Finding the biaxial strain in the (001) plane at which Na2Mg2CS (P4mm) reaches a set minimum direct gap

Target: a minimum direct gap of 0.825 eV for Na2Mg2CS (P4mm), with a tolerance of 0.005 eV. The setting to vary is the biaxial strain in the (001) plane, and the calculations use PBEsol in GPAW. Only the settings -1.5, -0.75, 0, +0.75 and +1.5 % are available, so the search is limited to these values.

The first run, at 0 %, gives 0.873 eV.

Since the value is too high and one run cannot tell the direction, we also run at −1.5 %. The result is 0.915 eV.

The linear estimate from the last two runs puts the target near +1.71 %. We run at +1.5 %, the closest setting available, and get 0.825 eV.

The value lies within the tolerance of the target, so no further runs are needed.